# Choosing the share of Ta replaced by Nb that gives Ta2O5 (Pbam) a wanted lattice parameter c

The task is to find the share of Ta replaced by Nb that gives Ta2O5 (Pbam) a lattice parameter c of 3.550 Å. The result may differ from the target by 0.001 Å. Each run uses r2SCAN in VASP 6.6.1. The available settings are limited to 0, 25, 50, 75 and 100 %.

At 100 %, the first run gives 3.544 Å. The first run was made at a setting at one end of the range, and its value was too low, so only settings on one side remain. The next run therefore uses 75 %, which gives 3.550 Å. That meets the target of 3.550 Å. No further runs are needed.